# Crystals that contain titanium with a desired elastic constant C12

Which of 15 crystals that contain titanium has an elastic constant C12 of 65.20 GPa, within 5.00 GPa? We calculate the elastic constant C12 one candidate at a time with MACE-MPA-0 in MACE 0.3.16.

From earlier calculations, the candidates have the following volumes per atom:

```
candidate           volume per atom (Å³)
Ti2ZnAg (P4/mmm)                   16.49
Ti4WMo3C4N4 (P3m1)                 10.16
TiAl2PbO6 (P4/mmm)                 10.39
Ti2CuAg (P4mm)                     15.94
TiZnN2 (I-42d)                     12.31
KTi2PC (P4mm)                      21.50
TiHgB2O6 (R-3)                     10.89
Sc6TiTe2 (P-62m)                   23.34
TiAlCuRh (P4mm)                    14.04
TiC (rock salt)                    10.17
TiAlCN (R3m)                        9.55
EuTi2PbO6 (P4/mmm)                 12.37
Ti2Nb3N5 (R-3m)                    10.35
TiTa3Nb4C4 (P3m1)                  13.88
TiCdPd2 (P4/mmm)                   17.03
```

Earlier results show that crystals that contain titanium with a larger volume per atom mostly have a lower elastic constant C12. The selection follows this trend.

First, Sc6TiTe2 is calculated: 41.09 GPa. The result falls short of the target. Next is TiCdPd2, with a smaller volume per atom of 17.03 Å³, which yields 100.94 GPa. From a straight line through the last two points, the target lies at a volume per atom near 20.80 Å³. We calculate KTi2PC (21.50 Å³) and obtain 66.57 GPa. This crystal fulfils the requirement, and the search is complete after three runs.